The task is to find the pressure at which the mean nearest-neighbour distance of MgSe (rock salt) reaches 2.703 Å, within 0.004 Å. We answer this with PBEsol calculations in Quantum ESPRESSO 7.5. You can pick from 0, 1.5, 3, 4.5 and 6 GPa, and no other settings are possible for the runs.

We start at 4.5 GPa and get 2.670 Å. It helps to remember that pressure usually brings the atoms closer together. Our value is too low, so 1.5 GPa is the next setting on the right side, and it gives 2.705 Å. We stop at 1.5 GPa, where the value of 2.705 Å meets the target. In total we made two runs.